For W2MoSi6 (C222), the question was which strain along [100] under uniaxial stress would bring the density to 8.623 g/cm³, within 0.010 g/cm³. Runs with MACE-MPA-0 in MACE were made to settle it. Calculations were limited to the settings 0, +1.5, +3 and +4.5 %.

A first run was made at 0 %. It gave 8.697 g/cm³. At this stage the value was too high. It is known that stretching a crystal usually lowers its density. The search therefore continued with +1.5 %, and the result was 8.624 g/cm³. The value was within the tolerance of the target, which ended the search.